At what pressure does the density of BiVO4 (P-4m2) equal 8.743 g/cm³ to within 0.080 g/cm³? This is determined by PBE calculations in VASP 6.6.1. Calculations are available only at the following settings: 0, 5, 10 and 20 GPa.

A first calculation at 0 GPa returns 7.247 g/cm³. It is known that pressure raises the density. With the present value too low, the next run uses 5 GPa and gives 7.597 g/cm³.

A straight line through the two most recent runs puts the target at roughly 21.4 GPa. The next run uses 20 GPa, the closest possible setting, and yields 8.771 g/cm³. With this result the target of 8.743 g/cm³ is reached within the tolerance, and the search stops.